Biaxial strain in the (001) plane needed for a target mean nearest-neighbour distance in TiRu (CsCl type)

Search over biaxial strain in the (001) plane for TiRu (CsCl type). Goal: mean nearest-neighbour distance = 2.6488 Å within 0.0010 Å. Runs: PBE, GPAW. Runs are available only at -2.4, -1.6, -0.8 and 0 %.

At 0 %: 2.6682 Å. The result is too high, and stretching a crystal usually moves its atoms apart. That points to −0.8 %, which was run next and gives 2.6582 Å.

A line through the last two results gives about −1.55 %. Nearest setting is −1.6 %, result 2.6485 Å. The result is close enough to 2.6488 Å. Search ends.